My goal was a density of 3.22 g/cm³ for B4PN3 (Cm), within 0.01 g/cm³, by adjusting the biaxial strain in the (001) plane. I did the calculations in VASP at the r2SCAN level. Runs are possible only at -1.5, -0.75, 0, +0.75 and +1.5 %.

I began with 0 %, which gave 3.29 g/cm³.

The last result was too high, and since stretching a crystal usually lowers its density, +1.5 % was the sensible next setting. That run gave 3.22 g/cm³. This meets the target of 3.22 g/cm³ within the tolerance, and I ended the search after two runs.